This section determines the shear strain between [010] and [100] that brings the mean nearest-neighbour distance of Nb2W2TeSe2S5 (Pm) to 2.4710 Å, to within 0.0007 Å, using r2SCAN+D3(BJ) as implemented in GPAW 26.7.0. Calculations are available only at the settings 0, +1.12, +2.25 and +3.38 %.

The first run, at 0 %, gives 2.4758 Å. First run: extreme setting, value too high. Only the settings on one side remain, so +1.12 % comes next. Result: 2.4723 Å.

A further step in the same direction is needed, as the target was not yet reached. At +3.38 %, the result is 2.4655 Å. The runs at +1.12 % and +3.38 % enclose the target, so +2.25 %, which lies between them, is tried next and gives 2.4688 Å. The search ends without a suitable setting. The target of 2.4710 Å falls between the results for the neighbouring settings +1.12 % and +2.25 %, yet both lie outside the tolerance. The nearest result is that of +1.12 %, at 2.4723 Å, and linear interpolation places the target at about +1.5 %.